The task is to find a crystal with a minimum direct gap of 0.413 eV, within 0.080 eV, among 12 crystals of space group Pm. Calculations run one by one with rev-vdW-DF2 in VASP 6.6.1.

Known formation energies from earlier calculations, listed by candidate:

| candidate | formation energy (eV/atom) |
|---|---|
| SnPb3O4 | −1.29 |
| Ge2Bi3SbTe8 | −0.17 |
| SnPbI2Br2 | −0.97 |
| Ge7SnSe6S2 | −0.31 |
| WSiBi2O8 | −1.97 |
| AlB3N4 | −1.10 |
| PtSnSe3S | −0.41 |
| WSiSb2O8 | −1.96 |
| AlB5N6 | −1.18 |
| ZrPtSe2S2 | −0.91 |
| GaIn3Se4 | −0.49 |
| Ge3SnSe2S2 | −0.37 |

Known trend for crystals of space group Pm: as formation energy rises, minimum direct gap mostly falls. The choice of candidates follows this.

First: AlB5N6. Result: 2.490 eV. The result is above the target. Ge2Bi3SbTe8 has a higher formation energy (−0.17 eV/atom) and is tried next. It gives 0.443 eV. The target was 0.413 eV. This crystal meets it. No further candidates are needed.